Finding the share of N replaced by P that gives GaN (wurtzite) the Poisson's ratio we want

This example shows how to search for the share of N replaced by P that brings the Poisson's ratio of GaN (wurtzite) to 0.2535, within 0.0020. Each run is a MACE-MPA-0 calculation in MACE 0.3.16. You cannot pick any setting you like, though. A run can be carried out at 0, 16.7, 66.7, 83.3 and 100 % only.

Starting at 100 %, we obtain 0.2785. Our first run sat at one end of the range of settings, and the value it gave was too high. The only way forward is towards the other end, so we try 83.3 % next and obtain 0.2674. A linear estimate from the last two runs points to about 62 %. The nearest setting we can use is 66.7 %, and it gives 0.2536. The result is close enough to the target value of 0.2535, so no further runs are needed.